## Selection from films that contain hafnium by ionisation energy

To find which of 13 films that contain hafnium reaches an ionisation energy of 5.5 eV within 0.2 eV, the ionisation energy is calculated for one candidate after another with r2SCAN in VASP.

The table lists the mean nearest-neighbour distance of every candidate, taken from earlier calculations.

```
candidate       crystal structure    film  mean nearest-neighbour distance (Å)
Sc2HfGeO7(010)                 Cm   4.4 Å                               1.8724
Zr2HfS6(0001)               P-3m1   8.7 Å                               2.5655
HfMoO5(010)                    Cm   9.6 Å                               1.8546
HfSiSe(100)                P4/nmm   7.2 Å                               2.5989
HfMoN2O2(110)                C2/m   7.5 Å                               1.8490
HfWO4(100)                 P4/nmm   3.5 Å                               1.9784
HfO2(001)                P4_2/mnm   8.0 Å                               1.9892
HfGeO4(010)                  Cmmm  13.3 Å                               1.9174
K4HfCS6(010)                 Imm2   5.7 Å                               2.3793
Ba2HfO4(001)               I4/mmm  13.3 Å                               2.2686
HfNbNO3(100)                 P2_1   5.0 Å                               1.9469
HfSnO4(001)                P2_1/c   5.3 Å                               1.9694
HfSiO4(110)              I4_1/amd   4.6 Å                               1.7208
```

Earlier results for films that contain hafnium show that those with a larger mean nearest-neighbour distance mostly have a lower ionisation energy. This guides the choice.

The search starts with HfSiSe(100), which gives 4.8 eV. The value is below the target, so K4HfCS6(010) comes next. Its mean nearest-neighbour distance, 2.3793 Å, is smaller, and its result is 4.2 eV. Against expectation, K4HfCS6(010) moved the result away from the target. The mean nearest-neighbour distance is a rough guide only. Since the value is below the target, a candidate with a smaller mean nearest-neighbour distance follows: Ba2HfO4(001), at 2.2686 Å. Result: 3.8 eV. Ba2HfO4(001) does not follow the rule of thumb: its result moved away from the target. Other factors besides mean nearest-neighbour distance play a part. To bring the value up, HfNbNO3(100) is taken next, with a smaller mean nearest-neighbour distance of 1.9469 Å. It gives 7.2 eV. The result exceeds the target. Next is a crystal with a larger mean nearest-neighbour distance, HfO2(001) (1.9892 Å), which gives 5.4 eV. This is the crystal sought, and the search ends.